Search among 10 crystals that contain titanium for a degree of spin polarisation near the Fermi level of 84.9 % (tolerance 3.0 %). Each candidate run separately, PBEsol in GPAW.

Mean atomic mass of each candidate, already known:

```
candidate  structure  mean atomic mass (u)
TiSi2SnC2       P3m1                  41.1
TiVMnCo         P4mm                  53.2
LaTiAl2O6      P-3m1                  33.7
TiCoO3           R-3                  31.0
TiCr3O6           R3                  30.0
Ti2FeNiO6         R3                  30.6
TiV2RuO6          R3                  34.7
Ti4WCN4         P3m1                  44.3
Ti3MnS6          R-3                  39.1
Ti3Co         P4/mmm                  50.6
```

For crystals that contain titanium, earlier results give a trend: where the mean atomic mass is higher, the degree of spin polarisation near the Fermi level is mostly lower. The choice of candidates follows this.

First candidate: TiV2RuO6. Degree of spin polarisation near the Fermi level: 73.2 %. To bring the result up, TiCoO3 is calculated next, with a lower mean atomic mass of 31.0 u. It gives 100.0 %. Estimate by straight line: mean atomic mass ≈ 33.1 u. Next LaTiAl2O6 (33.7 u): 83.6 %. That meets the target of 84.9 %, so this crystal is the one looked for. Stopped after three runs.